The question addressed is which share of Ge replaced by Si gives Ge3N4 (I-43d) a volume per atom of 11.75 Å³ to within 0.10 Å³. The answer comes from a series of MACE-MPA-0 calculations in MACE. The available settings are 0, 33.3, 50, 83.3 and 100 %, and runs at any other setting are not possible.

Starting at 83.3 %, the workflow obtains 10.05 Å³. Because the result is too low and one run cannot tell which way to go, 100 % is tried as a second setting, giving 9.75 Å³. Since the last change moved the value away from the target, the setting is taken to the other side, to 50 %. The result there is 10.72 Å³. Since the last change helped but fell short, the setting is pushed further to 0 %. The result there is 11.78 Å³. The result is within the tolerance, so the workflow accepts it and stops the search. If the results are interpolated, exactly 11.75 Å³ corresponds to a setting of about 1.4 %.